On the pressure required for a specified volume per atom in CdCoB2 (Amm2)

For CdCoB2 (Amm2), the pressure is to be found at which the volume per atom equals 10.273 Å³ within 0.030 Å³. To this end, a series of calculations is performed in UPET 0.3.1 with PET-MAD-S 1.6. Runs were possible at 0, 2.5, 5 and 7.5 GPa only, and the discussion below is confined to these settings.

A first run is made at 0 GPa, yielding 10.823 Å³.

At 5 GPa, the calculation gives 10.433 Å³. This setting was selected because the preceding value was too high and because pressure lowers the volume per atom.

A linear estimate based on the last two runs places the target near 7.1 GPa. The closest setting that can be used is 7.5 GPa, and there the result is 10.271 Å³.

With this result, the target of 10.273 Å³ is met within the tolerance, and the search concludes after three runs.